We have 10 crystals of space group P-4m2. We want one whose longitudinal speed of sound is 5.03 km/s, give or take 0.08 km/s. Candidates are calculated one by one with SevenNet-0 in SevenNet 0.13.0. Each candidate's mean nearest-neighbour distance is already known from earlier work. Here they are.

| candidate | mean nearest-neighbour distance (Å) |
|---|---|
| SiSn3 | 2.698 |
| Zr2HfTiSe8 | 2.732 |
| Nb5VNi2 | 2.549 |
| CuPTe2 | 2.601 |
| NbPt2Mo5 | 2.573 |
| Al2WMo5 | 2.559 |
| ZrNbO4 | 2.063 |
| CrPt2W5 | 2.564 |
| Mg2SeS | 2.511 |
| Nb5Pt2Mo | 2.652 |

For crystals of space group P-4m2, earlier results link mean nearest-neighbour distance and longitudinal speed of sound. Where the mean nearest-neighbour distance is larger, the longitudinal speed of sound is mostly lower. That steers the search.

Our first choice is Nb5VNi2. The calculation gives 5.34 km/s. The result is above the target. We move to CuPTe2, with a larger mean nearest-neighbour distance of 2.601 Å. Its result is 2.92 km/s. A straight line through the last two results puts the target at a mean nearest-neighbour distance of about 2.556 Å. Of the candidates left, Al2WMo5 comes nearest, at 2.559 Å, and it gave 6.19 km/s. The last two results, joined by a straight line, point to a mean nearest-neighbour distance of roughly 2.574 Å. Next: NbPt2Mo5 (2.573 Å), result 5.04 km/s. The search ends here. This crystal is the one.